This section finds the pressure at which the volume per atom of Sn6SeS5 (Amm2) comes to 22.7 Å³, within 0.1 Å³, using calculations with PBEsol in VASP. Calculations are available only at 0, 0.5, 1 and 2 GPa.

The search begins at 2 GPa, which gives 22.5 Å³.

So far the value is too low. It is known that pressure lowers the volume per atom, and this points to 0.5 GPa as the next setting. The calculation there gives 23.2 Å³.

The target lies between the results at 0.5 GPa and 2 GPa, so the next run is at 1 GPa, between the two. It gives 23.0 Å³.

Neither 1 GPa nor 2 GPa gives a result within the tolerance, even though they are neighbours and the target of 22.7 Å³ lies between their results. The closer one is 2 GPa, at 22.5 Å³. A straight-line estimate puts the target at about 1.60 GPa.